Calculations with PBE in CP2K 2026.2 are used to determine the biaxial strain in the (001) plane at which Ga2In4As3P3 (Cm) attains a mean nearest-neighbour distance of 2.5318 Å, to within 0.0008 Å. At our disposal are runs at the settings -1.5, -1, -0.5 and 0 % and at no others, and it is within this set that the answer has to be found.

The search opens with a run at 0 %, which gives 2.5370 Å.

It is known that stretching a crystal usually moves its atoms apart. With the current value too high, this fixes the side on which the search must continue, and the run with -0.5 % returned 2.5319 Å.

This lies within the tolerance, and the search ends here.